Target: a mean nearest-neighbour distance of 2.234 Å for Hf2CN (Pmmn), within 0.002 Å. The setting varied is biaxial strain in the (100) plane, and each run uses PET-MAD-S 1.6 in UPET 0.3.1. Only the following settings can be calculated: -2.4, -1.6, -0.8 and 0 %.

The search starts at 0 %, which gives 2.270 Å. Current value: too high. As stretching a crystal usually moves its atoms apart, the search turns to -0.8 %, which returns 2.260 Å. Drawing a straight line through the last two results gives about -2.88 %, so the next run is at -2.4 %, the nearest setting. It gives 2.235 Å. That meets the target of 2.234 Å within the tolerance, and the search stops after three runs.

For reference, the runs are tabulated here in the sequence in which they were made.

| strain (%) | mean nearest-neighbour distance (Å) |
|---|---|
| 0 | 2.270 |
| -0.8 | 2.260 |
| -2.4 | 2.235 |